Here is how I looked for the biaxial strain in the (0001) plane that brings the minimum direct gap of CaZn2As2 (P-3m1) to 1.21 eV, within 0.02 eV. All runs used r2SCAN in VASP. All structures had been relaxed beforehand with PBEsol. Runs are possible at -3, -2, -1 and 0 % and at no setting in between.

At 0 %, the first result was 0.91 eV. After the first result came back too low at an end of the range, the search could only go one way. -1 % was next in line and returned 1.07 eV. Drawing a straight line through the last two results puts the target near -1.9 %, so I went to the closest setting, -2 %, and got 1.22 eV. This lands close enough to the target of 1.21 eV, and the search ended after three runs.